Task: find the biaxial strain in the plane normal to [111] at which TiC (rock salt) has a shortest interatomic distance of 2.145 Å (tolerance 0.002 Å). Calculations are run with PBE in the unnamed plane-wave code. Calculations can be carried out at -2.5, -2.08, -1.67, 0, +0.42, +0.83, +1.25, +1.67, +2.08 and +2.5 % and at no other settings.

The search begins at +2.5 %, which gives 2.192 Å. Result so far: too high. It is known that stretching a crystal usually moves its atoms apart. Accordingly, +0.83 % was run next and gave 2.175 Å. The linear estimate is about −2.12 %. Nearest setting: −2.08 %. Result: 2.145 Å. The value is within the tolerance, and the search was stopped here, after three runs.